Selection of a crystal by formation energy among crystals of space group Cmcm

Among 10 crystals of space group Cmcm, one with a formation energy of -1.47 eV/atom (tolerance 0.10 eV/atom) is sought. Each candidate is calculated in turn at the PBE+U level in VASP 6.6.1.

For all candidates the mean atomic mass is available in advance:

```
candidate   mean atomic mass (u)
Eu3WC7                      65.8
Ga2InFe3O9                  37.7
VReO4                       50.2
CsKCrF5                     39.9
Al2NiF9                     23.6
NaMnTlO4                    49.5
Cs3CoCuO4                   65.0
Eu2TmReC7                   67.6
SrSmNiO4                    51.5
Gd2In9Ni3                  108.9
```

Earlier results for crystals of space group Cmcm show that those with a higher mean atomic mass mostly have a higher formation energy. This guides the choice of candidates.

The first candidate is VReO4. Its formation energy comes out as -2.23 eV/atom.

Below target. Next is Cs3CoCuO4, with a higher mean atomic mass (65.0 u). Result: -1.38 eV/atom.

This crystal is the one sought, and the search ends.